**Screening of crystals that contain aluminium for a target band gap**

The target is a band gap of 1.71 eV, with a tolerance of 0.20 eV, and the candidates are 9 crystals that contain aluminium. Their band gap is calculated individually with G0W0@PBE in VASP. Structural relaxation preceded the calculations and was carried out with PBE. Known values of the mean atomic mass for the candidates are as follows.

| candidate | structure | mean atomic mass (u) |
|---|---|---|
| YAlO3 | I4/mcm | 32.78 |
| GaAlN2 | Pmn2_1 | 31.18 |
| ScAlGa2O6 | Cm | 30.74 |
| GaAl3As4 | P-43m | 56.29 |
| Al2Ga2AsP3 | Pmm2 | 45.16 |
| AlGa3Sb2P2 | Amm2 | 67.70 |
| Al2Ga4Sb3P3 | Cm | 65.92 |
| Al3AsP2 | I-4m2 | 36.30 |
| AlGaInN3 | Pmm2 | 42.26 |

In earlier results for crystals that contain aluminium, the mean atomic mass and the band gap mostly move in opposite directions, a higher mean atomic mass corresponding to a smaller band gap. This trend directs the search.

The search begins with Al2Ga2AsP3. Its band gap is 2.03 eV. Being above the target, the result points to a crystal with a higher mean atomic mass. For GaAl3As4, with 56.29 u, the calculation gives 1.68 eV. Since this crystal matches the target of 1.71 eV, the search concludes with it.